Screening of crystals that contain germanium for a target minimum direct gap

We searched 14 crystals that contain germanium for a crystal whose minimum direct gap equals 2.73 eV to within 0.09 eV, calculating one candidate at a time with HSE06 in PySCF. All crystal structures had been relaxed with PBE before these calculations.

The mean atomic mass was already known for every candidate and is listed below.

| candidate | mean atomic mass (u) |
|---|---|
| SiGe3 (P3m1) | 61.5 |
| GeO2 (rutile) | 34.9 |
| Ag2GePbSe4 (I-4) | 101.4 |
| SiGe7 (P3m1) | 67.1 |
| Si7Ge (P-43m) | 33.7 |
| SiGe (P-3m1) | 50.4 |
| SiGe3 (P6_3mc) | 61.5 |
| Si3Ge5 (P-43m) | 55.9 |
| SiGeSn2 (C2/m) | 84.5 |
| Si6GeSn (R3m) | 45.0 |
| Si5Ge (P3m1) | 35.5 |
| SiGe (Pm) | 50.4 |
| SiGeO4 (F-43m) | 27.5 |
| Si2Ge (P3m1) | 42.9 |

For crystals that contain germanium, previous results indicated that a higher mean atomic mass was mostly accompanied by a smaller minimum direct gap. This trend was used to choose the next candidate.

The initial candidate, SiGe7, gave a minimum direct gap of 0.39 eV. Since the value fell short of the target, the next candidate had a lower mean atomic mass. This was GeO2 (34.9 u), which gave 2.71 eV. With this result, the crystal that was looked for had been found.